Calculations with PBEsol in the unnamed code, carried out for one candidate at a time, are used to find which of 12 films with (100) faces has a minimum direct gap of 2.7 eV within 0.1 eV.

Values of mean nearest-neighbour distance for the candidates, obtained in earlier calculations, are collected in the table below.

| candidate | crystal structure | film | mean nearest-neighbour distance (Å) |
|---|---|---|---|
| TiCdCu2S4(100) | I-42m | 8.2 Å | 2.2356 |
| CdSO4(100) | Pmn2_1 | 9.8 Å | 1.6093 |
| ZrTiO4(100) | I-4m2 | 9.7 Å | 1.9262 |
| In2CuAsSe2(100) | I-4m2 | 4.2 Å | 2.4785 |
| BaAgSeF(100) | P4/nmm | 6.5 Å | 2.5542 |
| LiGeBO4(100) | I-4 | 11.3 Å | 1.5743 |
| YSc2InN4(100) | I-4m2 | 11.6 Å | 2.2164 |
| Sr2MgB2O6(100) | C2/m | 3.9 Å | 1.6488 |
| Sr5TeSe4(100) | I4/m | 14.9 Å | 3.0374 |
| ScTaO4(100) | Cmmm | 6.7 Å | 1.8859 |
| Ca2SnO4(100) | Pbam | 5.7 Å | 2.1077 |
| Mg9Zn4Sn2O15(100) | – | 13 Å, Sn at the surface | 2.0429 |

Among films with (100) faces, a larger mean nearest-neighbour distance has in earlier results mostly gone together with a smaller minimum direct gap, and the selection follows this relation.

The initial calculation, for CdSO4(100), yields 3.3 eV.

The value lies above the target. The search therefore moves to ScTaO4(100), with a larger mean nearest-neighbour distance of 1.8859 Å, and obtains 2.1 eV.

Following a straight line through the two most recent results leads to a mean nearest-neighbour distance near 1.7476 Å. The next candidate is therefore Sr2MgB2O6(100), at 1.6488 Å, giving 2.7 eV.

This crystal is therefore the one sought, and the search ends.